## Selecting from crystals of space group Immm by effective hole mass

The target is an effective hole mass of 1.7 mₑ, with a tolerance of 0.1 mₑ. We compute candidates from 8 crystals of space group Immm one after the other, using r2SCAN in the unnamed code.

The following table gives the band gap of the candidates, as obtained in earlier calculations.

| candidate | band gap (eV) |
|---|---|
| Sc4InN5 | 1.0 |
| BaSr3O8 | 3.3 |
| RbO | 2.3 |
| NaLiCu2S2 | 1.9 |
| Sc4AlN5 | 0.6 |
| MgPb2TeSe2 | 0.6 |
| Y2AlN3 | 1.1 |
| Sc4GaN5 | 0.8 |

Among crystals of space group Immm, a larger band gap mostly goes with a larger effective hole mass, according to earlier results. We use this to pick the next candidate.

The search opens with MgPb2TeSe2. Its effective hole mass is 0.2 mₑ. The result lies below the target. We move to a larger band gap and choose RbO (2.3 eV), which yields 2.7 mₑ. Drawing a straight line through the last two results, we expect the target at a band gap of about 1.6 eV. The nearest candidate left is NaLiCu2S2 (1.9 eV), which yields 1.2 mₑ. After three runs, we stop the search. Judging from the results and the rule that guides the search, the wanted crystal has a band gap between 1.9 eV and 2.3 eV. No remaining candidate has a band gap in this interval. Of the computed crystals, NaLiCu2S2 comes closest, with 1.2 mₑ.